The question is at which strain along [110] under uniaxial stress the density of KTaO3 (cubic perovskite) reaches 6.960 g/cm³, within 0.007 g/cm³. We answer it with MACE-MPA-0+D3(BJ) calculations in MACE. The settings we can actually compute are -1.5, 0, +1.5 and +3 %, and no others.

At 0 % the result is 6.910 g/cm³. The value so far is too low. Since stretching a crystal usually lowers its density, the next setting to try is -1.5 %, and it gives 6.960 g/cm³. This is close enough to 6.960 g/cm³, within the tolerance. The search ends after two runs.